**Finding the biaxial strain in the (110) plane that gives ScN (rock salt) a chosen mean nearest-neighbour distance**

Our task is to find the biaxial strain in the (110) plane at which ScN (rock salt) has a mean nearest-neighbour distance of 2.2520 Å, within 0.0010 Å. Calculations with HSE12, run in VASP, will answer it. We can carry out runs at -0.75, 0, +0.75 and +1.5 % and at no other settings.

Starting at 0 %, we find 2.2465 Å. So far the value is too low. Physics gives a clear hint here: stretching a crystal usually moves its atoms apart. Following that hint, we move to +0.75 % and obtain 2.2514 Å. This result lies within the tolerance, which completes the search.